Among 11 films with (10-10) faces, one is sought whose ionisation energy equals 5.160 eV to within 0.050 eV. Calculations with PBE in GPAW are made for a single candidate at a time.

Earlier calculations give the following values of band gap for the candidates.

| candidate | crystal structure | film | band gap (eV) |
|---|---|---|---|
| Cd6Te5Se(10-10) | P31m | 20.8 Å | 1.0 |
| GaAs(10-10) | wurtzite | 7.0 Å | 1.1 |
| Cd2SeS(10-10) | – | 8 Å, S at the surface | 1.5 |
| CdTe(10-10) | P3_221 | 9.3 Å | 0.6 |
| MgZn5O6(10-10) | P31m | 9.9 Å | 1.6 |
| ZnTe(10-10) | wurtzite | 15.1 Å | 1.5 |
| CuI(10-10) | wurtzite | 14.9 Å | 1.4 |
| GaAlN2(10-10) | R-3m | 4.3 Å | 0.3 |
| Cd6TeSe2S3(10-10) | P31m | 6.5 Å | 1.8 |
| MgCd2Se3(10-10) | P6_3mc | 7.5 Å | 1.6 |
| HgTe(10-10) | P3_121 | 10.9 Å | 0.9 |

Previous results show a tendency, within films with (10-10) faces, for a larger band gap to go with a higher ionisation energy. This informs the order in which candidates are examined.

MgZn5O6(10-10) is taken first, and its ionisation energy is 6.230 eV. With the value above the target, a candidate with a smaller band gap is needed, and HgTe(10-10) (0.9 eV) gives 5.144 eV. That matches the target of 5.160 eV to within tolerance, so this crystal is the one sought, found after two runs.